For Mn2ZnAl (P4/mmm), the mean nearest-neighbour distance should reach 2.599 Å, within 0.001 Å. The task is to find the strain along [001] under uniaxial stress at which this happens. Each run is a PBEsol calculation in GPAW. We were limited to runs at -1.6, -0.8, 0, +0.8 and +1.6 %.

At 0 %, the first run gives 2.588 Å. So far the result is too low. Since stretching a crystal usually moves its atoms apart, the next setting should be +1.6 %. The run with +1.6 % gives 2.599 Å. The result matches 2.599 Å within the tolerance. So the search stops after two runs.